Biaxial strain in the (0001) plane as a control on the volume per atom of GaInAsN (R3m)

The aim is to find the biaxial strain in the (0001) plane at which GaInAsN (R3m) attains a volume per atom of 19.26 Å³, to within 0.04 Å³. Calculations with MACE-MPA-0 in MACE 0.3.16 provide the answer. Runs are available at -3, -2, -1 and 0 % and at no other settings.

At 0 %, the first calculation yields 19.49 Å³. The value so far is too high. Since stretching a crystal usually gives it more volume, the search moves to −1 %, which gives 19.24 Å³.

The value now falls within the tolerance, which ends the search after two runs. Interpolation between the runs puts exactly 19.26 Å³ at about −0.92 %.